Target: minimum direct gap of SiGe2 (C2/m) equal to 1.022 eV, tolerance 0.009 eV. Variable: pressure. Method: rVV10. Program: VASP 6.6.1. Structures used in these calculations had been relaxed with PBE. Runs are available only at the following settings: 0, 2, 4 and 8 GPa.

The first run is made at 0 GPa and gives 0.512 eV.

The first run used a setting at one end of the available range and gave a value below the target. Only settings on one side remain. The next run uses 4 GPa and gives 0.998 eV.

The change was in the right direction but too small. Continuing to 8 GPa gives 1.021 eV.

This meets the target within the tolerance, which concludes the search.